### Minimum direct gap of Cd5Se2S3 (R3m) as a function of pressure

Target: a minimum direct gap of 0.67 eV for Cd5Se2S3 (R3m), within 0.01 eV. Variable: pressure. Method: PBEsol in VASP. The calculations can be done at 0, 2, 4 and 8 GPa and at no other setting.

The search begins at 0 GPa, with a result of 0.62 eV. A value that is too low at an end setting leaves one direction open. The search takes that direction. 4 GPa gives 0.72 eV.

A straight line through the last two runs reaches the target at about 2.0 GPa. The nearest available setting is 2 GPa. It gives 0.67 eV. The result is close enough to the target 0.67 eV. No further run is needed.